**Finding the strain along [001] under uniaxial stress at which CoPt3 (Cu3Au type) reaches a set uniaxial stress**

The task is to find the strain along [001] under uniaxial stress at which CoPt3 (Cu3Au type) has a uniaxial stress of 1.27 GPa, within 0.20 GPa. The runs use PET-OMat-S in UPET 0.3.1. The setting must be one of -1, -0.5, +0.5 and +1 %, as no other runs are possible.

Run one is made at −0.5 % and gives −0.78 GPa.

Known from physics: more stretching needs more tensile stress. With the current value too low, the search moves to +0.5 % and obtains 0.80 GPa.

Drawing a straight line through the last two results puts the target at about +0.80 %, so +1 % is run next and gives 1.58 GPa.

The target of 1.27 GPa lies between the results for +0.5 % and +1 %, which are neighbouring settings, but neither result is within the tolerance. The closest is +1 %, with 1.58 GPa. A straight line between the two results reaches the target at about +0.80 %.